## Search of films with (11-20) faces by electron affinity

Which of 12 films with (11-20) faces has an electron affinity of 3.808 eV, within 0.040 eV? The electron affinity is calculated for one candidate at a time, with r2SCAN in VASP 6.6.1.

The band gap of every candidate is known from earlier calculations. Here they are.

| candidate | crystal structure | film | band gap (eV) |
|---|---|---|---|
| GaInP2(11-20) | P3m1 | 8.0 Å | 1.97 |
| HgGeS(11-20) | P3m1 | 7.1 Å | 1.36 |
| BaNa2S2(11-20) | P-3m1 | 9.1 Å | 2.98 |
| NaCoO2(11-20) | R-3m | 8.7 Å | 0.50 |
| Al3Ga2Sb5(11-20) | R3m | 6.5 Å | 0.26 |
| MgS2(11-20) | R-3m | 3.9 Å | 2.12 |
| Ga2In3As5(11-20) | R3m | 8.4 Å | 1.30 |
| B5Sb2AsP2(11-20) | R3m | 3.4 Å | 1.56 |
| ZnHg4Te5(11-20) | R3m | 6.8 Å | 1.15 |
| Ga4CdAs4S(11-20) | R3m | 8.0 Å | 1.60 |
| Ge3Sn2Te4Se(11-20) | R3m | 4.3 Å | 1.03 |
| Cd2PCl(11-20) | P3m1 | 8.6 Å | 1.18 |

We choose by band gap. For films with (11-20) faces, a larger band gap has mostly gone with a smaller electron affinity.

The calculation for B5Sb2AsP2(11-20) comes first. It gives an electron affinity of 4.055 eV.

This is too high, so we need a larger band gap. GaInP2(11-20) has 1.97 eV. Its result is 3.681 eV.

Linear estimate for the band gap: about 1.83 eV. Nearest remaining candidate: Ga4CdAs4S(11-20), with 1.60 eV. Result: 3.797 eV.

The result meets 3.808 eV. This is the crystal we sought, found after three runs.